### Finding the thickness of a film with (11-20) faces for a target work function in TiTaCN (R3m)

The workflow varies the thickness of a film with (11-20) faces for TiTaCN (R3m). It stops when the calculated work function is within 0.006 eV of 3.899 eV. All runs use optB88-vdW in CP2K. The calculations start from structures that had already been relaxed with r2SCAN. Calculations are restricted to the settings 4.6, 6.1, 7.7 and 9.2 Å.

A first calculation is made at 6.1 Å. It returns 4.088 eV.

The value is too high. One run is not enough to know which way to go. A second run at 4.6 Å provides this. It gives 4.160 eV.

The last step went in the wrong direction. The next run is at 9.2 Å, on the other side. It gives 3.895 eV.

This value lies within the tolerance. The search is complete after three runs.